Calculations with SCAN, run in VASP 6.6.1, are used here to find which of 10 crystals of space group Cm has a formation energy of -0.44 eV/atom, within a tolerance of 0.10 eV/atom, testing one candidate at a time.

Here is the mean nearest-neighbour distance for each candidate, as found in earlier calculations.

```
candidate   mean nearest-neighbour distance (Å)
Al6Sb3As2P                                 2.48
AlInS3                                     2.37
Al3GaIn4N8                                 1.97
ScAlIn2O6                                  1.98
WMoSi2Ge2                                  2.60
Si2Ge3Sn3                                  2.51
AlInSe3                                    2.51
Si3Ge2Sn3                                  2.51
AlInO3                                     1.89
Si3GeSnPb3                                 2.56
```

Earlier results for crystals of space group Cm show that those with a larger mean nearest-neighbour distance mostly have a higher formation energy as well. This trend guides the choice among the candidates.

Starting with Si3Ge2Sn3, we find a formation energy of 0.21 eV/atom. To bring the value down toward the target, we take AlInS3, with a smaller mean nearest-neighbour distance of 2.37 Å. Its result is -0.95 eV/atom. Joining the last two results with a straight line points to a mean nearest-neighbour distance near 2.43 Å. The closest remaining candidate is Al6Sb3As2P, at 2.48 Å, which yields -0.37 eV/atom. This result is within the tolerance, and so this crystal is the answer to the search.